Candidate crystals of four elements for a prescribed mean nearest-neighbour distance

We seek a crystal with a mean nearest-neighbour distance of 2.09 Å, within 0.02 Å, among 10 crystals of four elements. Each candidate is calculated in turn with PBE, using the unnamed code.

The mean atomic mass is already known for every candidate. The table below lists it.

```
candidate    structure  mean atomic mass (u)
CoNi2Cu4Pt      P4/mmm                    78
Ti6TaVC4            Cm                    47
Zr2TiNbSi4        Pmmm                    54
FeCuSeO           P3m1                    54
KLuAg8Sb4         C2/m                   112
Fe2CoNi3Pt2       C2/m                    92
AlIn2BN4            Cm                    40
MnBiSO2           P4mm                    66
TaInGe2O6       P4/mmm                    54
RbKCd2O3          R-3m                    57
```

In crystals of four elements, the mean nearest-neighbour distance has mostly increased with the mean atomic mass in earlier results. The search relies on this tendency when choosing candidates.

First, Fe2CoNi3Pt2 is examined. Its mean nearest-neighbour distance is 2.58 Å. Since the result is too high, a candidate with a lower mean atomic mass is chosen. RbKCd2O3 has a mean atomic mass of 57 u and gives 2.43 Å. The result is above the target. Moving to a lower mean atomic mass leads to AlIn2BN4, whose mean atomic mass is 40 u. The calculation gives 1.80 Å. A linear estimate based on the two most recent results suggests a mean atomic mass of about 48 u. The nearest remaining crystal is Ti6TaVC4, whose mean atomic mass is 47 u. It gives 2.08 Å. It meets the target of 2.09 Å within the tolerance. The search ends after four runs.